Task: find the share of P replaced by As at which the lattice parameter c of Cd2SiGeP4 (I-4) reaches 10.93 Å, within 0.03 Å. We answer this with PBEsol calculations in CP2K. You can run the calculation at 0, 25, 50, 75 and 100 %, but at no other setting.

We start at 25 %. The result is 10.87 Å. This is too low. One run does not show which way to go. So we make a second run at 0 %. It gives 10.74 Å. That was the wrong direction. The next run is at 50 %, on the other side. It gives 11.02 Å. The search ends without a match. The results for 25 % and 50 % enclose 10.93 Å, but both miss the tolerance. We report 25 %, which gives 10.87 Å. A straight line between the two points gives roughly 35 %.